Task: search 11 sulfur-doped crystals for a maximum gap near the Fermi level of 0.188 eV within 0.020 eV, running rev-vdW-DF2 in VASP for one candidate at a time.

Below, distance to the site's neighbours for each candidate, taken from earlier calculations.

| candidate | crystal structure | defect | mean distance to neighbours (Å) |
|---|---|---|---|
| InI | Cmcm | S-doped, cell of 24 atoms | 2.8754 |
| GeBi2Sb2Te7 | P3m1 | S-doped, cell of 36 atoms | 2.9742 |
| ScGe2SbTe5 | P3m1 | S-doped, cell of 36 atoms | 2.9706 |
| InBr | Cmcm | S-doped, cell of 24 atoms | 2.8560 |
| GeSb2Te2Se2 | R3m | S-doped, cell of 28 atoms | 2.9605 |
| BiI | C2/m | S-doped, cell of 24 atoms | 2.6281 |
| SiSe2 | Ibam | S-doped, cell of 36 atoms | 2.1609 |
| MoSe2 | R3m | S-doped, cell of 36 atoms | 2.4127 |
| HgSe | P3_221 | S-doped, cell of 24 atoms | 2.4535 |
| Ge2SnTe2Se | P3m1 | S-doped, cell of 24 atoms | 2.8486 |
| WTe2 | P6_3/mmc | S-doped, cell of 24 atoms | 2.4312 |

Earlier results for sulfur-doped crystals show distance to the site's neighbours and maximum gap near the Fermi level mostly moving in opposite directions: a larger distance to the site's neighbours, a smaller maximum gap near the Fermi level. The next candidate is chosen accordingly.

The first candidate is S-doped ScGe2SbTe5, with a maximum gap near the Fermi level of 0.284 eV. To bring the value down, we choose a larger distance to the site's neighbours. S-doped GeBi2Sb2Te7 has 2.9742 Å and gives 0.202 eV. This is the crystal sought, found after two runs.